### Selecting among point defects in crystals that contain iodine by defect formation energy

Which of 10 point defects in crystals that contain iodine has a defect formation energy of 1.403 eV, within 0.100 eV? We answer this by calculating the defect formation energy of one candidate after another with SevenNet-l3i5 in SevenNet. The following table lists the maximum shift of a host atom of the candidates, taken from earlier calculations.

| candidate | crystal structure | defect | max. shift of a host atom (Å) |
|---|---|---|---|
| LaSc2S4I | P4/mmm | Sc vacancy, cell of 31 atoms | 0.232 |
| Na3I2Cl | P-3m1 | Na interstitial, cell of 25 atoms | 0.400 |
| YCI | – | I vacancy, sheet, cell of 23 atoms | 0.105 |
| LiIO3 | P6_3 | F interstitial, cell of 31 atoms | 1.638 |
| BaIBr | – | I vacancy, sheet, cell of 35 atoms | 0.382 |
| Sr2TlAsI2 | P-6m2 | As-on-Tl antisite, +0.75% biaxial strain in the (0001) plane, cell of 24 atoms | 0.131 |
| LiGaAsI | R3m | Ga interstitial, cell of 29 atoms | 0.420 |
| La2Al2I | P6_3/mmc | La vacancy, cell of 29 atoms | 0.085 |
| Rb2PtI6 | Fm-3m | O interstitial, cell of 37 atoms | 0.084 |
| Sr2H3I | P-3m1 | I vacancy, cell of 23 atoms | 0.048 |

Earlier results for point defects in crystals that contain iodine show that those with a larger maximum shift of a host atom mostly have a lower defect formation energy. This guides the choice of candidates.

As the first candidate, the F interstitial in LiIO3 has a defect formation energy of -0.439 eV. To raise the result, we select the Ga interstitial in LiGaAsI, with a smaller maximum shift of a host atom of 0.420 Å. Its value is 1.364 eV. This crystal is therefore the one sought, found after two runs.